The question here is which biaxial strain in the (001) plane brings the minimum direct gap of Na2TaNbO6 (P4/m) to 4.006 eV, within 0.020 eV. We answer it with HSE06@PBE calculations in GPAW 26.7.0. The atomic positions and cell shapes come from an earlier relaxation with PBE. Only 0, +1, +2 and +3 % are available as settings for the runs.

We start at 0 % and get 4.100 eV. The opening run sat at one end of the range of settings, and its value was too high. With only one direction left to explore, we move to +2 %, which produces 3.920 eV.

A straight line through the last two runs reaches the target at about +1.0 %. The nearest available setting is +1 %, which gives 4.007 eV. With this result inside the tolerance, the search is complete after three runs.